A screen of crystals of space group R3m for a chosen minimum direct gap

We sought, among 13 crystals of space group R3m, one with a minimum direct gap of 0.4 eV, within 0.1 eV. The minimum direct gap was calculated for one candidate at a time, using LDA in the unnamed code.

Values of the formation energy from earlier calculations are available for all candidates and are collected in the table below.

| candidate | formation energy (eV/atom) |
|---|---|
| Ga5As3P2 | -0.35 |
| Lu3GaInN5 | -1.30 |
| AlInCdO4 | -2.18 |
| Al5As2P3 | -0.55 |
| RbLiTaNbO6 | -2.85 |
| Sc3GaInN5 | -1.40 |
| AgGaS2 | -0.44 |
| Al2InBP4 | -0.21 |
| BaSrZr2O6 | -3.63 |
| CsLiTaNbO6 | -2.75 |
| ZnCdTe2 | -0.36 |
| Al2Ga2As3P | -0.41 |
| MgGeN2 | -0.63 |

The choice of the next candidate was based on earlier results for crystals of space group R3m, in which a higher formation energy mostly accompanies a smaller minimum direct gap.

1. With Lu3GaInN5 as the first candidate, the minimum direct gap is 1.5 eV.
2. With the value above the target, we turned to Al2InBP4, whose formation energy is higher at -0.21 eV/atom, giving 0.3 eV.

With this result within the tolerance, the crystal meets the target of 0.4 eV, and no further candidates were examined.